## Screening crystals that contain mercury for a target maximum zone-centre phonon frequency without LO shift

The aim is to find which of 10 crystals that contain mercury has a maximum zone-centre phonon frequency without LO shift of 509.07 cm⁻¹, within 20.00 cm⁻¹. The maximum zone-centre phonon frequency without LO shift is calculated with PBEsol in SIESTA 5.4.2, one candidate at a time. Earlier calculations give the mean nearest-neighbour distance of each candidate, listed below.

\begin{tabular}{lrr}
\hline
candidate & structure & mean nearest-neighbour distance (Å) \\
\hline
Hg2SeS & P3m1 & 2.5854 \\
Li4NiHg2Sn & R3m & 2.6374 \\
Mg2HgO3 & I4/mmm & 2.1326 \\
ZnHgSe2 & P3m1 & 2.5212 \\
MgHg3O4 & P-4m2 & 2.1511 \\
ZnHgF3 & R-3c & 2.1427 \\
KGaHg2 & F-43m & 3.1176 \\
HgPb & WC type & 3.2276 \\
CuHgO2 & P3m1 & 1.9799 \\
HgPb3Te4 & R3m & 2.9654 \\
\hline
\end{tabular}

Earlier results for crystals that contain mercury show that those with a larger mean nearest-neighbour distance mostly have a lower maximum zone-centre phonon frequency without LO shift, which guides the choice. We start with Li4NiHg2Sn, which gives 406.74 cm⁻¹. This is too low, so a crystal with a smaller mean nearest-neighbour distance is next: ZnHgSe2, at 2.5212 Å. It gives 212.46 cm⁻¹. The rule of thumb fails for ZnHgSe2, whose result moved away from the target. So the mean nearest-neighbour distance alone does not determine the outcome. The search continues. To raise the result, CuHgO2 is chosen for its smaller mean nearest-neighbour distance of 1.9799 Å. It gives 541.82 cm⁻¹. Linear estimation from the last two results suggests a mean nearest-neighbour distance near 2.0337 Å. Among the remaining crystals, Mg2HgO3 with 2.1326 Å is closest and gives 542.27 cm⁻¹. The result for Mg2HgO3 moved away from the target, against the rule of thumb, so the mean nearest-neighbour distance does not decide alone. The search continues. Since the value exceeds the target, MgHg3O4 follows, with a larger mean nearest-neighbour distance (2.1511 Å) and a result of 524.80 cm⁻¹. With the target of 509.07 cm⁻¹ met within tolerance, this crystal ends the search. In total, five runs were made.